We used UPET 0.3.1 with PET-OMat-S to work out which pressure gave CoCuAg (Imm2) a lattice parameter b of 3.5455 Å, allowing 0.0040 Å either way. Only the settings 0, 3, 6 and 9 GPa are admissible for the calculations.

At 3 GPa, the starting point, the calculation gave 3.5351 Å.
At this point the value was too low. We knew that pressure usually shortens the lattice parameters, so we moved to 0 GPa, which gave 3.5569 Å.
We had bracketed 3.5455 Å between the neighbouring settings 0 GPa and 3 GPa, but both results missed it by more than the tolerance. 3 GPa was the closer, with 3.5351 Å. If we drew a straight line between the two, it met the target at around 1.6 GPa.